### Matching a target minimum direct gap within films with (100) faces

Which of 11 films with (100) faces has a minimum direct gap of 2.637 eV, within 0.100 eV? I calculate the minimum direct gap one candidate at a time with PBE in VASP.

Known mean nearest-neighbour distances from earlier calculations, one per candidate:

```
candidate        crystal structure    film  mean nearest-neighbour distance (Å)
SiO2(100)                   rutile   6.4 Å                                 1.74
Mg3Br4F2(100)               I4/mmm   7.8 Å                                 2.28
CsLiTeO4(100)                  I-4   9.1 Å                                 2.02
Zn2CdS3(100)                Cmc2_1   5.9 Å                                 2.33
CuBiSeO(100)                P4/nmm   4.0 Å                                 2.25
In3Sb2As(100)                I-4m2   6.9 Å                                 2.78
NaTaO3(100)                   Cmcm  10.8 Å                                 1.98
MgNb2O6(100)               P-42_1m   4.8 Å                                 1.86
LiBeP(100)                  P4/nmm   9.0 Å                                 2.28
Al4GaP5(100)                   I-4   8.7 Å                                 2.33
ZnAg2SiSe4(100)                I-4  12.0 Å                                 2.38
```

Guide for the choice: in earlier results for films with (100) faces, crystals with a larger mean nearest-neighbour distance have mostly had a smaller minimum direct gap.

I start with NaTaO3(100), which gives 3.480 eV.

The result is above the target. Next is CuBiSeO(100), whose mean nearest-neighbour distance is larger at 2.25 Å. It gives 0.492 eV.

The linear estimate from the last two runs is a mean nearest-neighbour distance near 2.06 Å. The closest remaining candidate is CsLiTeO4(100), at 2.02 Å. It gives 2.636 eV.

It matches the target of 2.637 eV, and I stop after three runs.